Selection of a crystal from crystals that contain aluminium for a set elastic constant C44

The aim was to find which of 9 crystals that contain aluminium had an elastic constant C44 of 37.2 GPa, within 2.0 GPa. The elastic constant C44 was calculated with SevenNet-0 in SevenNet for one candidate at a time.

For each candidate, the formation energy obtained in earlier calculations is listed in the table that follows.

```
candidate	formation energy (eV/atom)
Al4GaBN6 (P3m1)	-1.09
ScZnAlO4 (R3m)	-2.78
Al5Co3Ru2 (P-6m2)	0.00
Al2PdRu (P4/mmm)	-0.89
Zn2AlIn3O8 (R-3m)	-1.77
AlIn4Sb5 (I-4)	-0.13
Al2CuPt (P3m1)	-0.30
Al3Ni (Cu3Au type)	-0.21
AlGaCu2O4 (P-3m1)	-1.73
```

Among crystals that contain aluminium, a higher formation energy had been found mostly to go with a lower elastic constant C44 in earlier results. The search made use of this trend.

Starting with ScZnAlO4, the calculation gave 59.6 GPa.

The value lay above the target, so the search moved to a higher formation energy. For AlGaCu2O4, with -1.73 eV/atom, the calculation gave 24.2 GPa.

To raise the result, a candidate with a lower formation energy was selected, namely Zn2AlIn3O8 (-1.77 eV/atom). It gave 51.9 GPa.

The search, which comprised three runs in total, did not produce the wanted crystal. Its guiding rule and the results obtained up to that point required a formation energy from -1.77 eV/atom to -1.73 eV/atom, and no remaining candidate met this condition. The nearest result, 24.2 GPa, belonged to AlGaCu2O4.